Using LDA in CP2K 2026.2, we look for the biaxial strain in the (0001) plane that brings the strain normal to the plane of ZrPCl (P3m1) to 0.4 %, allowing a tolerance of 0.1 %. No settings other than -1.6, -0.8, +0.8 and +1.6 % were considered in the runs.

The first run, at +0.8 %, gives -0.4 %. The current value is too low, and the physics offers a clear guide here: a crystal that is stretched in a plane usually gets thinner across it. Following this, the search turns to -1.6 %, where the value is 0.7 %. A linear estimate from the last two results places the target near -0.95 %. We therefore run at -0.8 %, the closest available setting, and obtain 0.4 %. This meets the target of 0.4 % within the tolerance, which concludes the search after three runs.